**Biaxial strain in the (110) plane as a means to set the volume per atom of ScPdSb (half-Heusler)**

The question is at which biaxial strain in the (110) plane the volume per atom of ScPdSb (half-Heusler) reaches 21.93 Å³, within 0.03 Å³. Calculations with PBE in CP2K answer it. The available runs are limited to 0, +0.75, +1.5 and +2.25 %.

Starting at +0.75 %, the value is 22.11 Å³. The result so far is too high. Since stretching a crystal usually gives it more volume, the next setting is 0 %. It gives 21.92 Å³. This meets the target of 21.93 Å³ within the tolerance. The search is complete.